# Target volume per atom for Mg4CuSe5 (I4/mmm): search over the biaxial strain in the (001) plane

At which biaxial strain in the (001) plane does the volume per atom of Mg4CuSe5 (I4/mmm) reach 20.36 Å³, within 0.03 Å³? We answer this with PET-OMat-S calculations in UPET. Runs are possible only at -0.75, 0, +0.75 and +1.5 %.

First run: 0 %, giving 20.15 Å³. The last result is too low, and stretching a crystal usually gives it more volume. The next setting is +0.75 %. It yields 20.35 Å³. This is within the tolerance, so the search ends.